Which of 10 crystals that contain tungsten has a mean nearest-neighbour distance of 2.41 Å, within 0.01 Å? I calculated the mean nearest-neighbour distance with r2SCAN+D3(BJ) in the unnamed code, one candidate at a time.

The table below gives the known mean atomic mass of every candidate.

```
candidate                 mean atomic mass (u)
TaWMo2S8 (Imm2)                          67.76
WSeS (C2/m)                              98.29
NaWO3 (cubic perovskite)                 50.97
WTeSe (P6_3mc)                          130.14
LiWO3 (cubic perovskite)                 47.76
W2Mo2Se3S5 (P3m1)                        79.73
TiVW2Te3S5 (Cm)                          84.13
WMo3SeS7 (Cm)                            64.59
WSnO5 (I4mm)                             54.65
VWMo2S8 (Imm2)                           56.93
```

Among crystals that contain tungsten, earlier results show that those with a higher mean atomic mass mostly have a larger mean nearest-neighbour distance. I used this to guide the choice.

For the first candidate, TiVW2Te3S5, the mean nearest-neighbour distance is 2.46 Å.

Since the result is too high, the next candidate has a lower mean atomic mass. I chose TaWMo2S8 (67.76 u), which gives 2.41 Å.

This is the crystal sought, with a value that matches 2.41 Å within the tolerance.